Task: find the biaxial strain in the (001) plane at which the band gap of GaB2N3 (Imm2) reaches 4.173 eV, within 0.020 eV. Calculations use HSE06@PBE in GPAW. The input structures had already been relaxed using PBEsol. The calculations cover -1.6, -0.8, 0, +0.8 and +1.6 %. No other settings are available.

At +1.6 %, the first calculation gives 4.319 eV. Run one was made at an extreme setting and came out too high. That leaves settings on one side only. +0.8 % is next, with a result of 4.290 eV.

By a straight line through the last two results, the target lies at about −2.43 %. Closest setting: −1.6 %. It gives 3.986 eV. The last two points, joined by a straight line, hit the target near −0.12 %. Next run: 0 %. Result: 4.186 eV. This falls within the tolerance, and the search is done.

All runs are listed below in the order they were made.

```
strain (%),band gap (eV)
1.6,4.319
0.8,4.290
-1.6,3.986
0,4.186
```